Searching crystals of space group P6_3 for a wanted formation energy

In this exercise, the formation energy of 11 crystals of space group P6_3 is calculated one at a time with PBE+U in VASP 6.6.1 until one comes within 0.05 eV/atom of -1.74 eV/atom. The mean atomic mass of each candidate is already known and is listed below:

| candidate | mean atomic mass (u) |
|---|---|
| Gd3MgAlS7 | 62 |
| La3FeWO9 | 57 |
| CsVSiO4 | 39 |
| MnFe3SnO7 | 38 |
| KLiMnF4 | 25 |
| Gd3MnAlS7 | 65 |
| Gd3GaFeS7 | 68 |
| Mn3NiSiO7 | 30 |
| KVSiO4 | 26 |
| Gd3CuGeS7 | 69 |
| Mn4SiO7 | 30 |

To pick the next candidate, we use a trend seen in earlier results for crystals of space group P6_3: a higher mean atomic mass mostly comes with a higher formation energy.

The first candidate is KVSiO4, with a formation energy of -2.75 eV/atom.

That is too low, so the next candidate should have a higher mean atomic mass: Gd3MgAlS7, with 62 u. It gives -2.04 eV/atom.

The result is too low, so the search moves to a higher mean atomic mass. For Gd3CuGeS7, with 69 u, the value is -1.72 eV/atom.

Since the result lies within the tolerance, the search is over and this crystal is the one sought.